At which strain along [0001] under uniaxial stress does the mean nearest-neighbour distance of Si2Ge (P3m1) reach 2.3687 Å, within 0.0010 Å? Calculations with PET-MAD-S 1.6 in UPET answer this. Only the settings -1, 0, +1 and +2 % are available for calculation.

The search opens at 0 % with a result of 2.3764 Å.

The value so far is too high. Since stretching a crystal usually moves its atoms apart, the next run moves to -1 %, which gives 2.3692 Å. This one is within the tolerance, and the search finishes.